Finding the biaxial strain in the (11-20) plane that gives Al2CuAg (R3m) a chosen volume per atom

The question is which biaxial strain in the (11-20) plane brings the volume per atom of Al2CuAg (R3m) to 14.847 Å³, within 0.030 Å³. Calculations with PET-MAD-S 1.6 in UPET 0.3.1 answer it. Runs are possible only at -2, -1, 0, +1 and +2 %.

The first run, at 0 %, gives 15.108 Å³. The value so far is too high. It is known that stretching a crystal usually gives it more volume. This points to -2 %. The run there gave 14.837 Å³. This is within the tolerance. The search ends.